I looked for a crystal among 12 crystals of space group F-43m that contain oxygen whose density is 6.56 g/cm³ to within 0.20 g/cm³, computing one at a time with PET-OMat-S in UPET.

Known mean atomic mass of each candidate:

```
candidate,mean atomic mass (u)
MgTi4NiO8,29
SrCaTiFeO6,33
Li5SbO,25
SrZrTiPbO6,53
CdFe5O8,37
Mg4SiGeO8,23
SrZrTiFeO6,38
CaTaFePbO6,58
Be4TeO7,23
TaGePbBiO6,77
KNbCdWO6,52
SrCaCrReO6,46
```

Earlier results for crystals of space group F-43m that contain oxygen show that a higher mean atomic mass mostly goes with a higher density, which guides the choice here. I started with Be4TeO7. Its density comes out as 4.07 g/cm³. Too low. A higher mean atomic mass should help, so the next candidate is SrCaCrReO6, with a mean atomic mass of 46 u. It gives 6.31 g/cm³. Linear estimate: the target sits at a mean atomic mass near 49 u. Of the remaining candidates, KNbCdWO6 (52 u) is closest, giving 6.61 g/cm³. It matches 6.56 g/cm³, which ends the search after three runs.